### A crystal with a given elastic constant C12 among crystals of space group R3m

Calculations with MACE-MPA-0 in MACE are run on 14 crystals of space group R3m, one after the other, until one has an elastic constant C12 of 146.3 GPa within 5.0 GPa.

Earlier calculations provide the mean nearest-neighbour distance for all candidates. They are listed here.

| candidate | mean nearest-neighbour distance (Å) |
|---|---|
| TlCdSbS | 2.7265 |
| MgCd4S5 | 2.5400 |
| Li4Au2SiSn | 2.6300 |
| TaMnB4 | 1.9064 |
| Co2NiRu | 2.4982 |
| MgAlGa3CdO8 | 1.9857 |
| SrCu3AuSb2 | 2.7582 |
| Sc3AlGaN5 | 2.1675 |
| Hg7Se5S2 | 2.6702 |
| In2AsP | 2.6141 |
| YScIn2N4 | 2.3449 |
| Al2CuAg | 2.6564 |
| CaMgPt3O8 | 2.0762 |
| Zr2Ti2MoC5 | 2.2262 |

Earlier results for crystals of space group R3m show that those with a larger mean nearest-neighbour distance mostly have a lower elastic constant C12. This guides the choice.

A first calculation on Sc3AlGaN5 gives 141.2 GPa. The value is below the target, so we pick a smaller mean nearest-neighbour distance. CaMgPt3O8 has 2.0762 Å and gives 109.8 GPa. The result for CaMgPt3O8 moved away from the target, against the rule of thumb. The mean nearest-neighbour distance is not all that counts. The search continues. To bring the value up, a crystal with a smaller mean nearest-neighbour distance is chosen. This is TaMnB4 (1.9064 Å), which gives 145.4 GPa. This crystal is the one that was looked for.